# Screening crystals of three elements for a target effective hole mass

To find which of 13 crystals of three elements came to an effective hole mass of 0.443 mₑ, within 0.030 mₑ, candidates were calculated singly in FLEUR with LDA. The calculations used structures previously relaxed with r2SCAN+D3(BJ).

Below, each candidate is listed with its minimum direct gap, taken from earlier calculations.

| candidate | structure | minimum direct gap (eV) |
|---|---|---|
| In2SeS | R3m | 0.45 |
| HfSeS | P3m1 | 1.46 |
| Al2SeS | Cm | 2.09 |
| GaInS2 | R3m | 0.81 |
| ZrSn3S8 | P2/m | 0.86 |
| BiTeF | P6_3mc | 1.32 |
| SiSeS | P3m1 | 1.35 |
| InSbS | C2/m | 1.09 |
| ScAlSe3 | P3m1 | 1.09 |
| MoSeS | C2/m | 1.40 |
| MgSnO2 | P4/nmm | 1.74 |
| BiBrO | P4/nmm | 2.21 |
| BiSI | Pnma | 1.65 |

The choice of candidates followed earlier results for crystals of three elements, in which a larger minimum direct gap mostly came with a larger effective hole mass.

1. First, BiSI was taken, giving an effective hole mass of 1.317 mₑ.
2. Too high. The search moved to a smaller minimum direct gap and chose In2SeS, at 0.45 eV, which gave 0.194 mₑ.
3. A linear estimate from the last two results placed the target near a minimum direct gap of 0.72 eV. The closest candidate left was GaInS2, with 0.81 eV, which gave 0.297 mₑ.
4. Drawing a straight line through the previous two results pointed to a minimum direct gap of about 1.32 eV. Among those left, BiTeF (1.32 eV) was closest. Its result was 0.438 mₑ.

This crystal matched the target of 0.443 mₑ, and the search was ended after four runs.